# Searching over the biaxial strain in the (001) plane for a target mean nearest-neighbour distance in TiClO (Pmmn)

At what biaxial strain in the (001) plane does the mean nearest-neighbour distance of TiClO (Pmmn) reach 2.177 Å, to within 0.005 Å? We answer this with calculations using rVV10 in VASP. Calculations can only be run at the following settings: -3, -1.5, 0, +1.5 and +3 %.

The first calculation is made at 0 % and gives 2.156 Å.
The value so far is too low. Since stretching a crystal usually moves its atoms apart, the next setting should be +1.5 %, which gives 2.180 Å.
This result is close enough to the target, so no further runs are needed.
If we interpolate between the runs, exactly 2.177 Å corresponds to about +1.31 %.